Among 10 crystals of space group P-6m2 that contain tin, we seek a Young's modulus of 47 GPa, within 6 GPa. Each trial is one PET-OMat-S calculation in UPET.

From earlier calculations, the candidates have the following values of mean nearest-neighbour distance.

| candidate | mean nearest-neighbour distance (Å) |
|---|---|
| Mn2SiSn | 2.500 |
| Mn6GaSn | 2.539 |
| Mn6AlSn | 2.548 |
| Cs2SnPCl | 3.154 |
| CuAgSn2 | 2.695 |
| ZrCo6Ge5Sn | 2.475 |
| AlCu12Sn3 | 2.603 |
| Mn6InSn | 2.562 |
| Y2MgSnS6 | 2.535 |
| Fe12SnPbBi2 | 2.554 |

For crystals of space group P-6m2 that contain tin, earlier results show that those with a larger mean nearest-neighbour distance mostly have a lower Young's modulus, so the choice follows mean nearest-neighbour distance. Candidate 1 is ZrCo6Ge5Sn, which gives 214 GPa. Since the value is too high, CuAgSn2 follows, its mean nearest-neighbour distance being larger at 2.695 Å. It yields 44 GPa. This is the crystal sought, found after two runs.